## Finding the biaxial strain in the (100) plane at which HfO2 (Pnma) reaches a target band gap

The goal is a band gap of 2.98 eV for HfO2 (Pnma), within 0.02 eV, by adjusting the biaxial strain in the (100) plane. The runs below were done with LDA in SIESTA 5.4.2. Before these calculations, the structures had been relaxed with a different method, r2SCAN. The set of settings is fixed at -2.25, -1.5, -0.75 and 0 %, and runs outside that set are not possible.

At 0 % the result is 3.29 eV. At an end of the range, the first value was too high. There is nothing further out to try, so the search steps inward to −1.5 %, where the value is 3.08 eV. From a straight line through the two most recent results, the target should be at about −2.21 %. The run at −2.25 %, as close as possible to that, gives 2.98 eV. That falls within the tolerance around the target, which ends the search.